Calculations (PET-OMAD-S, UPET) are used to find at which strain along [010] under uniaxial stress the volume per atom of Si2GeO6 (C222) equals 14.747 Å³, to within 0.004 Å³. Runs are possible only at the following settings: 0, +0.5, +1 and +1.5 %.

Starting at 0 %, a value of 14.664 Å³ is found. The value so far is too low. Since stretching a crystal usually gives it more volume, the next setting was taken on the side this indicates: +0.5 %, which gave 14.693 Å³. By a straight line through the two latest results, the target lies at about +1.43 %. The run at +1.5 %, nearest to it, gives 14.745 Å³. This falls within the tolerance, so no further settings were tried.